Which of 12 crystals of space group R-3m has a maximum zone-centre phonon frequency without LO shift of 696.68 cm⁻¹, to within 20.00 cm⁻¹? We calculate the maximum zone-centre phonon frequency without LO shift for one candidate at a time, using PBEsol in Quantum ESPRESSO. For each candidate, the bulk modulus has been calculated before, and we gather these values in the table below.

| candidate | bulk modulus (GPa) |
|---|---|
| CuInS2 | 66 |
| InAgSe2 | 75 |
| InAuS2 | 67 |
| Sc4C3 | 123 |
| KTlO2 | 83 |
| Ca2PBr | 38 |
| YAgS2 | 78 |
| KYTe2 | 30 |
| CuRhO2 | 188 |
| ScAl2InN4 | 224 |
| TiTaC2 | 303 |
| NaYO2 | 88 |

Among crystals of space group R-3m, earlier results show that a higher bulk modulus mostly goes with a higher maximum zone-centre phonon frequency without LO shift. This trend helps us decide which candidate to try next.

For Ca2PBr, our first candidate, the result is 265.58 cm⁻¹. The value lies below the target, so the next candidate should have a higher bulk modulus. We take ScAl2InN4, with 224 GPa, and obtain 720.70 cm⁻¹. The straight line through the two latest results meets the target at a bulk modulus of about 214 GPa. Among the remaining crystals CuRhO2, with 188 GPa, is closest, and its result is 691.27 cm⁻¹. This is the crystal we were looking for, and it took three runs to find it.